The biaxial strain in the (001) plane at which the minimum direct gap of Sc2SiGeO7 (Cm) attains 4.69 eV, within 0.01 eV, was located by means of PBEsol calculations in the unnamed plane-wave code. Runs are available at -1.6, -0.8, 0, +0.8 and +1.6 % and at no other settings.

The search started at +1.6 %, where the value obtained was 4.57 eV. An extreme setting was used for the first run, and its value fell short of the target. The remaining candidates therefore all lay to one side of it. Moving to 0 % gave 4.65 eV.

From a linear estimate through the last two runs, the target should be reached at roughly -0.80 %. At -0.8 %, the closest accessible setting, the value was 4.69 eV. With this value inside the tolerance, the search was concluded.